At which biaxial strain in the (001) plane does the volume per atom of Lu2MgS4 (spinel) reach 23.70 Å³? A deviation of 0.03 Å³ is allowed. The runs use PET-OMat-S in UPET. The settings at which a calculation may be performed are restricted to 0, +1.2, +2.4 and +3.6 %.

The first result is 24.23 Å³. It comes from the run at +3.6 %. So far the result was too high. It is known that stretching a crystal usually gives it more volume. That pointed to +1.2 % as the next setting. The run gave 23.90 Å³. A linear estimate from the last two runs points to about −0.3 %. The run at 0 % is the nearest possible. Its value is 23.71 Å³. This result is within the tolerance. In total the search used three runs.